## Selecting from crystals of space group R-3m by band gap

Which of 13 crystals of space group R-3m has a band gap of 1.43 eV, within 0.30 eV? We calculate the band gap one candidate at a time with GLLB-SC in GPAW. All structures had been relaxed with PBEsol before these calculations.

The table below gives the known mean atomic mass of every candidate.

```
candidate   mean atomic mass (u)
NaInSe2                     73.9
SrCdF4                      46.0
AlGaAu6F12                  75.3
NaSbSe2                     75.7
BaZnF4                      46.5
CaCdF4                      38.1
MgSnO2                      43.8
BaSnTe2                    127.8
Sr2BBrN2                    49.0
ScTlSe2                    101.8
BaCdF4                      54.3
Ca2PBr                      47.8
CaPbS2                      77.8
```

We are guided by a trend from earlier results for crystals of space group R-3m: a higher mean atomic mass mostly comes with a smaller band gap.

The first result, for BaCdF4, is 7.61 eV.

The result is above the target. Next is ScTlSe2, with a higher mean atomic mass of 101.8 u, giving 1.29 eV.

With this result the crystal meets the target of 1.43 eV, and we stop after two runs.